### Tuning CaFeSi2O6 (C2/c) to a set in-plane stress through the biaxial strain in the (100) plane

Search for CaFeSi2O6 (C2/c): at what biaxial strain in the (100) plane is the in-plane stress equal to -2.7 GPa, within 0.4 GPa? Each run is a PBEsol calculation in Quantum ESPRESSO. Runs are available only at -2, -1, +1 and +2 %.

The search starts at +2 %. The result is 3.2 GPa. So far the value is too high. The search moves to +1 % because more stretching needs more tensile stress. Result: 1.7 GPa. A linear estimate from the last two runs puts the target at about -1.9 %. The next run is at -2 %, the nearest setting. Result: -4.1 GPa. A straight line through the two latest runs meets the target at about -1.3 %. At -1 %, the nearest setting, the run gives -1.9 GPa. Neither -2 % nor -1 % gives a result within the tolerance, though -2.7 GPa lies between the two. The best available is -1 %, which gives -1.9 GPa. Interpolating linearly gives about -1.4 % for the target.